The question was which share of Sn replaced by C brings the mean nearest-neighbour distance of SiSn (P-6m2) to 2.083 Å, give or take 0.040 Å. I answered it with r2SCAN runs in VASP. We can only run it at 0, 33.3, 66.7, 83.3 and 100 %.

I began with a run at 100 %. It came out at 1.768 Å. The first run used a setting at one end of the range, and its value was too low. So only settings on one side are left. Next I tried 83.3 %. It gives 1.845 Å. A linear estimate from the last two runs puts the target near 32 %. I used 33.3 %, the closest setting available. The result was 2.080 Å. This lies within the tolerance of the target. The search took three runs.

Here are all the runs, in the order I made them.

| share replaced (%) | mean nearest-neighbour distance (Å) |
|---|---|
| 100 | 1.768 |
| 83.3 | 1.845 |
| 33.3 | 2.080 |